To find a longitudinal speed of sound of 6.68 km/s within 0.10 km/s among 10 crystals of space group P-6, candidates are calculated one at a time with PBEsol in VASP. Previously calculated mean nearest-neighbour distances of the candidates are given in the table below.

| candidate | mean nearest-neighbour distance (Å) |
|---|---|
| Ta2WN3 | 2.067 |
| Ta2NbN3 | 2.074 |
| Ca3Ag3AsP2 | 2.737 |
| BaSr2Cl6 | 3.014 |
| Ta2VN3 | 2.046 |
| Ca3Ag3SbP2 | 2.773 |
| Pd6SiGe2 | 2.479 |
| Ca3Ag3BiP2 | 2.787 |
| Ta2MoN3 | 2.062 |
| LaYCl6 | 2.834 |

The choice uses the trend found earlier for crystals of space group P-6: a larger mean nearest-neighbour distance mostly comes with a lower longitudinal speed of sound.

BaSr2Cl6 comes first and gives 4.16 km/s. This is too low, so a crystal with a smaller mean nearest-neighbour distance follows: Ta2WN3 (2.067 Å), which gives 5.97 km/s. Too low. The next candidate has a smaller mean nearest-neighbour distance: Ta2VN3, at 2.046 Å, gives 6.74 km/s. The search therefore ends here, with this crystal as the one sought.